# Searching among crystals that contain tin for a crystal with a prescribed minimum direct gap

We search 13 crystals that contain tin for a crystal with a minimum direct gap of 0.52 eV, accepting deviations up to 0.09 eV. Each candidate is calculated separately with r2SCAN in VASP 6.6.1. All calculations start from crystal structures that had been relaxed beforehand with PBE.

For every candidate the mean atomic mass is known in advance, and it is given in the table below.

```
candidate,structure,mean atomic mass (u)
GeSnTeSe,P1,99.5
Sn2SeS3,Ima2,68.8
RbTlSn2I6,P4/mmm,128.9
GeSn2Te2Se,Cm,107.4
SnC,zinc blende,65.4
CdSnO3,C2/m,55.8
Zn2SiSnO6,R3,37.4
Rb2SnI6,Fm-3m,116.8
Si5SnC6,Pm,27.6
SnSiO4,I-4,35.1
Mg2ZrSnO6,P4/mmm,35.5
SnPS3,P2_1/c,49.2
HfSn2O6,P-3m1,56.9
```

The choice of candidate follows a trend seen in earlier results for crystals that contain tin: where the mean atomic mass is higher, the minimum direct gap is mostly smaller.

The calculation for Si5SnC6, the first candidate, yields 1.48 eV. Since the result lies above the target, we turn to a crystal with a higher mean atomic mass, namely HfSn2O6 at 56.9 u. It gives 2.59 eV. Against the expectation, the value for HfSn2O6 lies further from the target, which shows that the mean atomic mass does not determine the outcome by itself. We proceed with the search. Since the result lies above the target, we turn to a crystal with a higher mean atomic mass, namely RbTlSn2I6 at 128.9 u. It gives 0.57 eV. The crystal therefore matches the target within the tolerance and is the one the search was looking for.